# Which thickness of a film with (11-20) faces gives AlAs (wurtzite) the right band gap

So, for AlAs (wurtzite): which thickness of a film with (11-20) faces brings its band gap to 1.960 eV, to within 0.030 eV? We'll work it out with PBEsol, using VASP. Keep in mind that the choices are 4, 8, 12 and 16 Å. We can't do a run at any other setting.

First try: 8 Å, which gives 1.618 eV.

We're under the target. To see which way things go, we try 12 Å, and that gives 1.501 eV.

Wrong direction, so we go the other way, to 4 Å, and get 1.971 eV.

This result meets the target within the tolerance, and with three runs made, we're finished.

The table below lists every run described so far, in the order it was made.

| thickness (Å) | band gap (eV) |
|---|---|
| 8 | 1.618 |
| 12 | 1.501 |
| 4 | 1.971 |